Target elastic constant C44: a search among crystals that contain boron

Among 9 crystals that contain boron, we look for one whose elastic constant C44 lies within 5 GPa of 250 GPa. The calculations use UPET at the PET-OMat-S level, one candidate at a time.

Earlier calculations give the following values of volume per atom for the candidates.

```
candidate    structure  volume per atom (Å³)
YB2             P6/mmm                12.090
B6PN5               R3                 6.886
GaB3As2N2          R3m                11.488
Ti4BS2N          P-3m1                12.744
In4BSb2P3          R3m                27.050
Mg2WB6          P6/mmm                 9.265
B4SbAsP2           R3m                13.907
Ta6Si2B          P-62m                15.523
In4B4AsP3N4       P3m1                14.396
```

In earlier results for crystals that contain boron, crystals whose volume per atom is larger mostly have an elastic constant C44 that is lower. This trend steers the search. First, Ti4BS2N is calculated, giving 145 GPa. The result lies below the target. We therefore move to a smaller volume per atom and try B6PN5 (6.886 Å³), which gives 253 GPa. The value is close enough to 250 GPa, so this is the crystal required.